Which of 8 crystals of space group P-43m has a shear modulus of 8 GPa, within 1 GPa? The shear modulus is calculated for one candidate at a time with SevenNet-0+D3(BJ) in SevenNet. For each candidate, the volume per atom is already known from earlier calculations:

| candidate | volume per atom (Å³) |
|---|---|
| RbK3Na4Te4 | 38.8 |
| SrLi3GaTe4 | 30.7 |
| SrLi3InTe4 | 32.8 |
| SrLi3AlTe4 | 30.3 |
| Zr3HfS8 | 20.1 |
| La3GdPt4Bi4 | 26.6 |
| LaGd3Pt4Bi4 | 25.5 |
| SrLi3ScTe4 | 32.8 |

Among crystals of space group P-43m, a larger volume per atom has mostly gone with a lower shear modulus in earlier results, and the search uses this as a guide.

The first candidate is SrLi3AlTe4, with a shear modulus of 10 GPa.

The result is above the target. The next candidate, SrLi3GaTe4, has a larger volume per atom of 30.7 Å³ and gives 10 GPa.

Since the value is too high, the search turns to a larger volume per atom, choosing SrLi3InTe4 (32.8 Å³). It gives 8 GPa.

Since the value is within the tolerance, this crystal is the answer, and no further crystals need to be checked.